Problem: at which pressure does the lattice parameter c of BN (wurtzite) reach 4.1774 Å, within 0.0020 Å? Calculations with r2SCAN in VASP 6.6.1 answer this. Only the following settings are available for calculation: 0, 2.5, 5, 7.5 and 10 GPa.

First run: 2.5 GPa, result 4.2032 Å. With the value too high, the next setting is chosen on the side indicated by physics: pressure usually shortens the lattice parameters. This gives 7.5 GPa, with the result 4.1864 Å. Fitting a straight line to the last two runs gives roughly 10.2 GPa. The closest setting is 10 GPa, where the value is 4.1782 Å. This meets the target 4.1774 Å within the tolerance. The search ends, having taken three runs.

The following table gives all runs in chronological order.

| pressure (GPa) | c (Å) |
|---|---|
| 2.5 | 4.2032 |
| 7.5 | 4.1864 |
| 10 | 4.1782 |